## Finding a wanted density among crystals that contain hafnium

The search covers 9 crystals that contain hafnium for a density of 5.2 g/cm³, within 0.2 g/cm³. Each candidate is run separately with r2SCAN in GPAW 26.7.0.

Each candidate's mean atomic mass is known beforehand and listed below.

| candidate | structure | mean atomic mass (u) |
|---|---|---|
| Zr3HfN4 | Cmmm | 63.52 |
| HfWO5 | I4mm | 63.19 |
| HfTiSi2Ge2 | P2 | 71.30 |
| ZrHf2O6 | Immm | 60.47 |
| SrHfO2 | R3m | 74.53 |
| HfTi2VSi8 | C222 | 45.82 |
| HfTi3Si8 | Amm2 | 45.56 |
| HfNiGe | Pnma | 103.27 |
| HfS | wurtzite | 105.28 |

The choice is guided by earlier results for crystals that contain hafnium: a higher mean atomic mass has mostly come with a higher density.

Starting with HfNiGe, the calculated density is 11.3 g/cm³. The result is too high. Next comes HfTi3Si8, whose mean atomic mass is lower (45.56 u). It gives 5.1 g/cm³. This is the crystal that was wanted, and the search ends.